I look for a longitudinal speed of sound of 2.9 km/s, within 0.1 km/s, among 11 crystals that contain lanthanum. Each candidate is calculated separately with MACE-MPA-0 in MACE.

Each candidate's mean nearest-neighbour distance, taken from earlier calculations, is shown below.

```
candidate           mean nearest-neighbour distance (Å)
LiLa2ZnTl2 (P-6m2)                               3.0423
LaAl3Ag2 (P6/mmm)                                2.8178
LaSc2TiO6 (R3)                                   2.0940
LaRuBi2O6 (R3)                                   2.1650
LaMgSi (I4_1md)                                  2.8424
LaPb2Bi (P4/mmm)                                 3.4570
LaInPd (P-62m)                                   2.9827
KLaTiRuO6 (P4mm)                                 2.0976
La2CdSi (Amm2)                                   3.0057
La3Y3TaNbSe14 (P1)                               2.7014
Li2LaGa (Heusler)                                2.9754
```

Earlier results for crystals that contain lanthanum show that those with a larger mean nearest-neighbour distance mostly have a lower longitudinal speed of sound. I use this to choose candidates.

Starting with LaPb2Bi: 2.6 km/s.

Too low a result was obtained, and the next candidate, La2CdSi, was picked for its smaller mean nearest-neighbour distance of 3.0057 Å. Its result is 3.5 km/s.

Too high. Moving to a larger mean nearest-neighbour distance, the next choice is LiLa2ZnTl2 (3.0423 Å), which yields 2.9 km/s.

So this is the one, and I stop here.